At which pressure does HgSe (P3_221) reach a minimum direct gap of 0.93 eV, to within 0.01 eV? This is settled by r2SCAN+D3(BJ) calculations run in GPAW 26.7.0. Only 0, 0.5, 1 and 2 GPa are available as settings for the runs.

Run 1, at 0 GPa, comes out at 1.12 eV.
With the starting run at the edge of the range and its value too high, all remaining candidates lie on one side. Result for 0.5 GPa: 1.05 eV.
Fitting a straight line to the last pair of runs points to about 1.36 GPa. At 1 GPa, the nearest setting on offer, the result is 1.00 eV.
The target should fall at about 1.70 GPa, going by a straight line through the last two runs. 2 GPa is the nearest available choice and gives 0.93 eV.
This meets the tolerance. Search finished.

Runs so far, in chronological order:

| pressure (GPa) | minimum direct gap (eV) |
|---|---|
| 0 | 1.12 |
| 0.5 | 1.05 |
| 1 | 1.00 |
| 2 | 0.93 |